Biaxial strain in the (001) plane needed for a chosen density in MoSiGe (I4mm)

The density of MoSiGe (I4mm) should come to 7.534 g/cm³, give or take 0.040 g/cm³. We vary the biaxial strain in the (001) plane and compute the density with LDA in CP2K 2026.2. We can only run the calculations at -3, -1.5, 0, +1.5 and +3 %.

At 0 %, the first run gives 7.889 g/cm³.

Because stretching a crystal usually lowers its density, a result that is too high calls for a move toward +3 %. That run gives 7.520 g/cm³.

At +3 %, the value is 7.520 g/cm³, close enough to 7.534 g/cm³. Total: two runs.